At which biaxial strain in the (010) plane does the in-plane stress of HfTe5 (Cmcm) come to −1.59 GPa, within 0.20 GPa? We answer this with PBE+D3(BJ) calculations in GPAW. The search is limited to the settings -2, -1, +1 and +2 %.

We start at −2 %. The result is −2.21 GPa.

The value so far is too low. We know that more stretching needs more tensile stress. The next setting is therefore −1 %. It gives −1.08 GPa. Setting −2 % and setting −1 % sit next to each other. Their results enclose −1.59 GPa. Neither is within the tolerance. We report −1 %, which gives −1.08 GPa. The target would be reached at about −1.5 % by linear interpolation.